The task is to find the pressure that gives TaNb3N4 (R-3m) a volume per atom of 10.708 Å³, to within 0.010 Å³. The volume per atom is calculated with SevenNet-l3i5 in SevenNet 0.13.0. Only the settings 0, 2, 4 and 8 GPa can be computed.

We begin at 0 GPa. The result is 10.987 Å³. At this stage the value is too high. Because pressure lowers the volume per atom, the search moves to 2 GPa. The result is 10.908 Å³.

The last two runs define a straight line. It meets the target at roughly 7.1 GPa, so the next run is at 8 GPa. The value is 10.703 Å³. This meets the target of 10.708 Å³ within the tolerance. The search stops after three runs.

For reference, the next table records every run in this section. The rows follow the order in which the runs were made.

| pressure (GPa) | volume per atom (Å³) |
|---|---|
| 0 | 10.987 |
| 2 | 10.908 |
| 8 | 10.703 |